We want the biaxial strain in the (0001) plane at which TaNbCo6 (P-6m2) has a density of 11.506 g/cm³. A deviation of up to 0.040 g/cm³ is acceptable. The calculations use PBEsol in VASP. Only the settings -2.4, -1.2, 0, +1.2 and +2.4 % are open to us.

First run: at 0 %, the result is 11.310 g/cm³.

At this point the value is too low. A known fact helps here: stretching a crystal usually lowers its density. It points the search toward -1.2 %. The value for -1.2 % is 11.500 g/cm³. That result is close enough to the target of 11.506 g/cm³. The search stops here.